Here the question is which of 13 crystals of space group P-3m1 reaches a density of 6.25 g/cm³, within 0.30 g/cm³. The candidates are calculated with SevenNet-l3i5 in SevenNet 0.13.0, one at a time. The mean atomic mass is already known for every candidate and is listed in the table below.

| candidate | mean atomic mass (u) |
|---|---|
| CoRu2Si6 | 47.73 |
| Zr3CN2 | 52.28 |
| GeSn2S3 | 67.70 |
| Sr2ZrVS6 | 50.98 |
| Al3NiCu | 40.64 |
| In2AuSb2 | 134.03 |
| MgZnCdO3 | 41.68 |
| TiNb5N6 | 49.70 |
| RbAgCl2 | 66.06 |
| Sr2TiGeO6 | 39.17 |
| FeMoP2 | 53.44 |
| TaMo2C2N | 68.48 |
| ZrHf2CN2 | 81.37 |

In earlier results for crystals of space group P-3m1, the mean atomic mass and the density have mostly risen together, so that a higher mean atomic mass usually means a higher density. We follow this pattern when choosing the next candidate.

For the first candidate, TaMo2C2N, the density is 10.54 g/cm³.

This is too high, so a crystal with a lower mean atomic mass comes next: Sr2TiGeO6, with 39.17 u. It gives 4.77 g/cm³.

A linear estimate from the two most recent results suggests a mean atomic mass of roughly 46.69 u. The closest candidate left is CoRu2Si6, at 47.73 u, which yields 5.61 g/cm³.

A straight line through the last two results puts the target at a mean atomic mass of about 54.25 u. Of the remaining candidates, FeMoP2 comes nearest, with 53.44 u, and gives 6.53 g/cm³.

This crystal therefore meets the target, and the search stops after four runs.